A search over the biaxial strain in the (001) plane for the density of InAu2PdSn4 (P2/m)

The aim of this search is to find the biaxial strain in the (001) plane at which the density of InAu2PdSn4 (P2/m) reaches 9.676 g/cm³, within 0.009 g/cm³. The question is answered with PBEsol calculations in SIESTA. The calculations are possible at the settings -0.75, 0, +0.75 and +1.5 % and at no others.

The first calculation, at 0 %, gives 9.648 g/cm³.

Stretching a crystal usually lowers its density, as is known from physics. With the current value too low, this fixes the side on which the next setting lies, and -0.75 % was therefore run. Its result was 9.693 g/cm³.

Between the neighbouring settings -0.75 % and 0 %, the result passes through the target of 9.676 g/cm³, but neither setting itself lies within the tolerance. A straight line between their results suggests the target would be reached at about -0.47 %. The closest actual result is that of -0.75 %, namely 9.693 g/cm³.